### Finding the biaxial strain in the (100) plane that gives ZrHf2TiSe6S2 (Cm) a chosen density

The biaxial strain in the (100) plane is adjusted until the density of ZrHf2TiSe6S2 (Cm) lies within 0.01 g/cm³ of 6.18 g/cm³. Each run uses rev-vdW-DF2 as implemented in VASP 6.6.1. The available runs cover the settings -1.5, -0.75, 0, +0.75 and +1.5 %. No other setting can be run.

The initial setting is 0 %. It gives 6.10 g/cm³. The last result was too low. The correction follows from the fact that stretching a crystal usually lowers its density. The next run was made at -1.5 %. This gave 6.25 g/cm³. Following a straight line through the two latest results, the target should lie near -0.80 %. The run is made at -0.75 % and yields 6.17 g/cm³. The result meets the target of 6.18 g/cm³ within the tolerance. No further run is needed, and the search ends after three runs.

The table that follows records each run in the sequence in which it was performed.

| strain (%) | density (g/cm³) |
|---|---|
| 0 | 6.10 |
| -1.5 | 6.25 |
| -0.75 | 6.17 |